## Search over biaxial strain in the (11-20) plane for a given volume per atom of Al5GaN6 (P31m)

At which biaxial strain in the (11-20) plane does the volume per atom of Al5GaN6 (P31m) come to 10.79 Å³, within 0.03 Å³? Calculations with SevenNet-l3i5 in SevenNet are used to answer this. No runs can be made at settings other than -2, -1, 0, +1 and +2 %.

A first run at -1 % yields 10.66 Å³. The value so far is too low. Since stretching a crystal usually gives it more volume, the next setting is +1 %, which gives 10.95 Å³. Fitting a straight line to the last two results puts the target near -0.1 %. The run is made at 0 %, the nearest available setting, giving 10.80 Å³. With this result the target of 10.79 Å³ is met within the tolerance, after three runs in total.